For GaAlAs2 (P-4m2), I searched for the strain along [100] under uniaxial stress that gives a transverse strain of −0.375 %, within 0.070 %. The runs used r2SCAN+D4 in the unnamed plane-wave code. At the moment the only settings I can compute are -3, -1.5, +1.5 and +3 %.

The first run, at −3 %, gives 0.693 %. The current value is too high. The relevant fact here is that a crystal that is stretched in one direction usually shrinks across it. Following it, the next setting is −1.5 %. That run gives 0.349 %. From the last two runs, a linear estimate gives about +1.7 %. The closest available choice is +1.5 %. The result there is −0.354 %. That is within the tolerance, so the search stops here.

I have put every run in the table below, in order.

```
strain (%)	transverse strain (%)
-3	0.693
-1.5	0.349
1.5	-0.354
```